## Which of the films that contain calcium has the wanted electron affinity

Which of 14 films that contain calcium has an electron affinity of 4.38 eV, within 0.10 eV? The electron affinity is calculated for one candidate at a time with PBEsol in the unnamed code.

Earlier calculations give the band gap for each candidate. They are listed below.

| candidate | crystal structure | film | band gap (eV) |
|---|---|---|---|
| CaSnO3(10-11) | R-3 | 13.6 Å | 2.14 |
| SrCaTe2(110) | P4/mmm | 12.9 Å | 1.65 |
| SrCa2F6(10-10) | P-3m1 | 10.2 Å | 5.91 |
| CaZrS3(010) | Pnma | 5.5 Å | 1.70 |
| Ca2BrCl3(11-20) | P-6m2 | 4.7 Å | 4.73 |
| CaRu2O6(11-20) | P-31m | 5.2 Å | 0.25 |
| Ca2SnO4(100) | Pbam | 11.5 Å | 1.84 |
| CaCu2S2(11-20) | P-3m1 | 11.5 Å | 1.21 |
| CaSO4(100) | Cmcm | 3.5 Å | 5.19 |
| Sr2Ca2Bi2O(100) | Imm2 | 4.8 Å | 0.61 |
| CaMoO4(101) | I4_1/a | 9.5 Å | 3.67 |
| SrCaTi2O6(100) | I-42m | 8.1 Å | 2.49 |
| CaAgSb(010) | Pnma | 9.1 Å | 0.37 |
| SrCaSb(100) | I4/mmm | 4.8 Å | 0.32 |

Earlier results on films that contain calcium give a trend. Where the band gap is larger, the electron affinity is mostly smaller. The choice of candidate follows it.

First comes CaSO4(100), with an electron affinity of 1.96 eV. The value is too low. So the next pick is CaAgSb(010), whose band gap is smaller, at 0.37 eV. It gives 3.34 eV. This is below the target. A candidate with a smaller band gap is needed, and CaRu2O6(11-20) (0.25 eV) is chosen. It gives 4.42 eV. This crystal meets the target of 4.38 eV. The search stops here.